The question considered here is which biaxial strain in the (100) plane gives Sc2Ge2O7 (C2/m) an energy of the first bright exciton of 5.59 eV, to within 0.02 eV. It is answered with HSE06+BSE calculations carried out in VASP. The crystal structures had been relaxed beforehand with r2SCAN. The set of settings at which calculations were possible is limited to -3, -1.5, 0, +1.5 and +3 %.

At +3 %, the initial run yields 5.19 eV. A value that is too low at an extreme setting leaves only one direction open. Accordingly, +1.5 % was examined next, and it gave 5.38 eV. A linear estimate from the last two runs places the target near -0.2 %. The closest setting that can be used is 0 %, and there the value is 5.50 eV. On a linear estimate from the last two points, the target should be reached at roughly -1.1 %. At -1.5 %, the nearest setting available, the calculation gives 5.56 eV. Since the last step fell short, the next run proceeds further in the same direction, to -3 %. It gives 5.60 eV. With this result inside the tolerance, the search is complete after five runs. The runs, when interpolated, suggest that the value would equal 5.59 eV exactly at about -2.63 %.

The runs described above are collected in the following table, in the order in which they were carried out.

| strain (%) | first bright exciton (eV) |
|---|---|
| 3 | 5.19 |
| 1.5 | 5.38 |
| 0 | 5.50 |
| -1.5 | 5.56 |
| -3 | 5.60 |